For Ba2HfTiO6 (P4/mmm), we search for the biaxial strain in the (001) plane that gives a density of 7.067 g/cm³ within 0.020 g/cm³. The runs use PBEsol in VASP 6.6.1. Calculations are available only at 0, +1.2, +2.4 and +3.6 %.

The first run, at 0 %, gives 7.327 g/cm³.

The current result is too high. It is known that stretching a crystal usually lowers its density. The search therefore moves to +2.4 %, which gives 7.078 g/cm³. With 7.078 g/cm³ at +2.4 %, the target of 7.067 g/cm³ is met after two runs.